## Finding the pressure that gives AlInSbP (Pmm2) a wanted lattice parameter b

For AlInSbP (Pmm2), we look for the pressure that brings the lattice parameter b to 5.1775 Å, within 0.0030 Å. Each setting is calculated with PBEsol, using GPAW. The calculations are limited to 0, 0.5, 1, 1.5 and 2 GPa, and no other settings are possible.

We start at 0 GPa and obtain 5.2293 Å. So far the result is too high. From physics we know that pressure usually shortens the lattice parameters. Following that, the next run is at 1 GPa, which gives 5.1989 Å. From the last two results, a straight line meets the target at roughly 1.70 GPa. The run at 1.5 GPa, the closest available, gives 5.1838 Å. That moved toward the target without reaching it. Going further, to 2 GPa, gives 5.1683 Å. The best that the available settings offer is 1.5 GPa, with 5.1838 Å, and that is still outside the tolerance. The target 5.1775 Å lies between the results for the neighbouring settings 1.5 GPa and 2 GPa. A straight line through those two results crosses the target at about 1.70 GPa.